# Finding a target longitudinal speed of sound among crystals that contain sodium

Among 14 crystals that contain sodium, one is sought whose longitudinal speed of sound lies within 0.080 km/s of 3.197 km/s. Candidates are calculated one after the other, using PET-OMAD-S in UPET. Known values of mean atomic mass for the candidates:

| candidate | structure | mean atomic mass (u) |
|---|---|---|
| K4Na4Si3GeAs8 | C2 | 50 |
| NaLi3Te2 | Pn-3m | 50 |
| Na3BiSe4 | Cmmm | 74 |
| Na2PdC2 | P-3m1 | 35 |
| Na3LiH8N4 | C2 | 9 |
| Na2Li4HgPb | P4/mmm | 60 |
| Na4TlBrCl4 | R-3m | 52 |
| Na8SeS3 | Pm-3m | 30 |
| NaReO4 | I4_1/a | 46 |
| NaLiSc2Te4 | P4/mmm | 79 |
| Na2AuSn | F-43m | 90 |
| NaAlS2 | I-42d | 29 |
| Na3As | P6_3/mmc | 36 |
| NaMgSb | P4/nmm | 56 |

Earlier results for crystals that contain sodium show that a higher mean atomic mass mostly goes with a lower longitudinal speed of sound. This guides the choice of candidates. The first run is for K4Na4Si3GeAs8. Its longitudinal speed of sound is 3.381 km/s. This is too high. A crystal with a higher mean atomic mass is next: Na4TlBrCl4, with 52 u. It gives 3.368 km/s. Above the target. The search turns to NaMgSb, whose mean atomic mass is 56 u, a higher value. Its result is 3.697 km/s. The run for NaMgSb went the wrong way. The mean atomic mass evidently does not settle the outcome by itself. To bring the value down toward the target, we try Na3BiSe4, with a higher mean atomic mass of 74 u. The result is 3.152 km/s. The crystal meets the target. No further candidates are needed.